## Finding the biaxial strain in the (10-10) plane at which PtS2 (CdI2 type) reaches a given density

We searched for the biaxial strain in the (10-10) plane that brings the density of PtS2 (CdI2 type) to 8.261 g/cm³ within 0.020 g/cm³, using SevenNet-l3i5+D3(BJ) in SevenNet. Runs are available only at -3, -1.5, 0 and +1.5 %.

The first run, at 0 %, gives 8.115 g/cm³. -3 % is run next, because the value is too low and stretching a crystal usually lowers its density. It gives 8.429 g/cm³. A straight line through the last two runs reaches the target near -1.4 %. The nearest available setting, -1.5 %, gives 8.271 g/cm³. This lies close enough to the target of 8.261 g/cm³, and the search is complete after three runs.

All runs, in the order made:

| strain (%) | density (g/cm³) |
|---|---|
| 0 | 8.115 |
| -3 | 8.429 |
| -1.5 | 8.271 |